For TiTaVWC2 (Pm), the aim is to find the strain along [100] under uniaxial stress at which the volume per atom comes to 12.593 Å³ within 0.008 Å³. Calculations with r2SCAN, carried out in VASP, settle the matter. The calculations, however, can be carried out only at the settings 0, +0.75, +1.5 and +2.25 %, and the answer must therefore be sought among these values.

A first calculation at 0 % yields 12.488 Å³.

It is known that stretching a crystal usually gives it more volume. With the current value too low, this fixes the side on which the search must continue, and the run with +0.75 % returned 12.541 Å³.

A linear estimate from the last two results places the target at about +1.49 %, so the next run is made at +1.5 %, the closest setting available, and gives 12.594 Å³.

This lies within the tolerance, and the search ends here.